In this search, the setting that changes is the biaxial strain in the (11-20) plane, and the goal is a strain normal to the plane of 1.09 % for ZrCo6Ge6 (P6/mmm), within 0.10 %. All runs use LDA in Quantum ESPRESSO 7.5. The calculations can only be carried out at a fixed set of settings, namely -1.6, -0.8, +0.8 and +1.6 %.

We begin at +0.8 %, which gives −0.54 %.

The value so far is too low. Since a crystal that is stretched in a plane usually gets thinner across it, the next setting to try is −1.6 %, on the side this points to. It gives 1.16 %.

The value now falls within the accepted range around the target, so the search is complete after two runs.